This search looks among 8 crystals of space group R3m that contain phosphorus for one with an elastic constant C44 of 83.27 GPa, within 0.60 GPa. Candidates are calculated one by one with MACE-MPA-0 in MACE 0.3.16. Earlier calculations report the mean nearest-neighbour distance for all candidates. The values are collected in the following table.

```
candidate,mean nearest-neighbour distance (Å)
CaZrPI,2.7825
Al5B2As5P2,2.2965
Ga5As2P3,2.4087
GaTlP2,2.4373
B5As2P3,1.9889
Al4Ga4AsP3N4,2.0552
GaBAsP,2.1124
Al5As2P3,2.4036
```

We choose candidates using a trend in earlier results for crystals of space group R3m that contain phosphorus. In these, the elastic constant C44 is mostly lower when the mean nearest-neighbour distance is larger.

For Al5As2P3, the first candidate, the calculated elastic constant C44 is 35.42 GPa.

This is under the target. Next is B5As2P3, with a smaller mean nearest-neighbour distance of 1.9889 Å. The result is 83.49 GPa.

This crystal meets the target. The search took two runs.